Searching among films that contain tellurium for a crystal with a prescribed electron affinity

The aim of this numerical experiment is to find, among 13 films that contain tellurium, one whose electron affinity is 3.6 eV within 0.1 eV. The electron affinity is calculated with r2SCAN in VASP, one candidate at a time. Before these calculations, the crystal structures had been relaxed with PBEsol. The starting point is the band gap of the candidates, taken from earlier calculations and given in the following table.

```
candidate          crystal structure                     film  band gap (eV)
SnPbTe2(11-20)                  R-3m                    9.0 Å            0.8
Zn6Te5Se(100)                     C2                    6.4 Å            1.9
GeSn2Te2S(11-20)                P3m1                    6.3 Å            0.5
CdHgTeS(11-20)                  P3m1                    8.7 Å            1.6
Zn4TeS3(11-20)                  P3m1                    7.8 Å            2.5
Ge5Te4S(010)                      Cm                    8.2 Å            0.8
MgZn2Cd2Te5(010)                Imm2                    8.9 Å            2.2
ScInTeS(11-20)                     –   7 Å, Te at the surface            1.0
Ge4SnTe2S3(11-20)                R3m                    6.0 Å            0.6
Sb4Te5Se(010)                   C2/m                    4.2 Å            1.4
Sn2TeS(010)                       Cm                    8.5 Å            0.8
InTe(110)                       C2/m                   16.6 Å            0.3
Rh4BiAs3Te4(001)                   –  12 Å, Bi at the surface            0.2
```

Since earlier results for films that contain tellurium show a smaller electron affinity mostly accompanying a larger band gap, this relation serves as a guide in the search. For GeSn2Te2S(11-20), with which the search opens, the result is 4.1 eV. The result is above the target, so we continue with Sb4Te5Se(010), a candidate with a larger band gap (1.4 eV), and obtain 3.6 eV. This crystal thus meets the target within the tolerance, which concludes the search after two runs.